**Search over pressure for a target effective hole mass in Al3B4N7 (Cm)**

This section determines the pressure required for Al3B4N7 (Cm) to reach an effective hole mass of 1.04 mₑ within 0.01 mₑ. All runs were performed in VASP at the r2SCAN+rVV10 level. Calculations are available only at 0, 2, 4, 6 and 8 GPa.

The search was started at 0 GPa, where a value of 1.29 mₑ was obtained. The first run was made at the extreme end of the available settings, and its result was too high. Only settings on one side therefore remain, and 2 GPa was taken next. It gave 1.20 mₑ.

Joining the last two results by a straight line puts the target at roughly 5.6 GPa. At 6 GPa, the nearest available setting, the result was 1.10 mₑ. A linear estimate from the last two results places the target near 8.4 GPa. The closest available setting is 8 GPa, which gave 1.04 mₑ. This is within the tolerance of the target, and the search was ended after four runs.